## Tuning the lattice parameter a of ZnSe (zinc blende) by share of Zn replaced by Mg

Exercise: at which share of Zn replaced by Mg does the lattice parameter a of ZnSe (zinc blende) reach 5.827 Å, within 0.020 Å? Calculations with PET-OMAD-S in UPET answer this. The available settings are limited to 0, 25, 50, 75 and 100 %.

At 100 %, the first run gives 5.937 Å. Since the first run sat at the end of the range and came out too high, the search can move in one direction only. Step: 50 %, giving 5.787 Å. The last two runs, joined by a straight line, meet the target at about 63 %. At 75 %, the nearest setting, the result is 5.862 Å. Neither 50 % nor 75 % is within the tolerance, although 5.827 Å lies between their results. Of the two, 75 % is closer, with 5.862 Å. Straight-line interpolation puts the target at about 63 %.